## The biaxial strain in the (001) plane at which Mo4Te7Se (Pm) reaches a given band gap

Let us ask at what biaxial strain in the (001) plane the band gap of Mo4Te7Se (Pm) equals 0.72 eV, allowing a tolerance of 0.02 eV. The answer comes from calculations with rev-vdW-DF2, made in VASP. Only a discrete set of settings can be examined here, namely -1.5, 0, +1.5 and +3 %.

The search starts at 0 %, where the calculation gives 0.65 eV. This is too low, and a single run does not tell us in which direction to move, so a second run is made at +3 %. It gives 0.35 eV. The step was in the wrong direction. A run on the other side, at −1.5 %, gives 0.71 eV. The target of 0.72 eV is thus met within the tolerance, and the search ends.

For reference, the runs are gathered below in the sequence in which they were performed.

```
strain (%),band gap (eV)
0,0.65
3,0.35
-1.5,0.71
```